**Determination of the biaxial strain in the (0001) plane that sets the density of Ti2AlC (P6_3/mmc)**

The task is to find the biaxial strain in the (0001) plane at which the density of Ti2AlC (P6_3/mmc) reaches 4.010 g/cm³, within 0.009 g/cm³. This is determined by calculations with PBEsol in VASP 6.6.1. Runs are limited to -1.5, -0.75, 0, +0.75 and +1.5 %.

The search starts at 0 %, with a result of 4.102 g/cm³. Given that the present value is too high and that stretching a crystal usually lowers its density, the appropriate next setting is +0.75 %. It gives 4.055 g/cm³.

A straight line through the last two runs reaches the target at about +1.47 %. The nearest available setting is +1.5 %, which gives 4.009 g/cm³. The deviation from the target is within the tolerance, which ends the search.